Screening crystals that contain palladium for a target density

The candidates are 14 crystals that contain palladium. The goal is a density of 5.9 g/cm³, within 0.3 g/cm³. Each candidate is calculated separately with PET-OMat-S in UPET 0.3.1.

The search uses the known mean atomic mass of each candidate, given below.

```
candidate	structure	mean atomic mass (u)
NiPd2IrSi4	Pm	72.01
Pd3PtSi4	Pm	78.34
Na4PdPt	R-3m	65.58
Ni2PdPt	I-4m2	104.72
CaCoPdP2	I-4m2	53.48
HfPdSi2	Pmc2_1	85.27
Al2PdO4	spinel	32.05
Pd3Pt2RuSi3	Pm	99.42
MnNi6Pd	P4/mmm	64.19
Fe3NiPdPt	Pmm2	87.95
Co5Pd3	P-6m2	76.74
LiMgCdPd	F-43m	62.52
Pd2PbO3	Cmmm	78.01
Co2Ni3PdRu2	Pmm2	75.31
```

In earlier results for crystals that contain palladium, the mean atomic mass and the density mostly rise together. Candidates with a higher mean atomic mass are therefore expected to have a higher density. This guides the choice.

1. The search begins with MnNi6Pd, which gives a density of 9.2 g/cm³.
2. Since the value is too high, the next crystal needs a lower mean atomic mass. Al2PdO4 has a mean atomic mass of 32.05 u. Its calculated value is 5.0 g/cm³.
3. The result lies below the target. The search moves to a higher mean atomic mass. The next candidate is CaCoPdP2, with 53.48 u. It yields 5.7 g/cm³.

The target of 5.9 g/cm³ is met by this crystal. The search stops after three runs.